**Pressure needed for a chosen lattice parameter a in HfAlPd2 (Heusler)**

I look for the pressure that gives HfAlPd2 (Heusler) a lattice parameter a of 6.184 Å, within 0.008 Å. Method: PBEsol, run in VASP 6.6.1. Runs are possible at 0, 4, 8 and 16 GPa only.

First run, at 0 GPa: 6.347 Å. I need to correct a value that is too high. Given that pressure usually shortens the lattice parameters, the setting to try is 4 GPa. It yields 6.301 Å. A straight line through the last two runs reaches the target at about 14.2 GPa. The nearest setting available is 16 GPa, which gives 6.186 Å. This result is within the tolerance, so no further runs are needed.